We used Quantum ESPRESSO with PBEsol to work out which biaxial strain in the (110) plane gave Sn (diamond) a longitudinal speed of sound of 3.47 km/s, allowing 0.01 km/s either way. Only the settings -0.8, 0, +0.8 and +1.6 % are admissible for the calculations.

Our first try was at 0 %, which came out at 3.55 km/s.

The value was above the target, but a single point did not show the direction, so we tried +1.6 % next and got 3.47 km/s. That landed within the tolerance, which ended the search.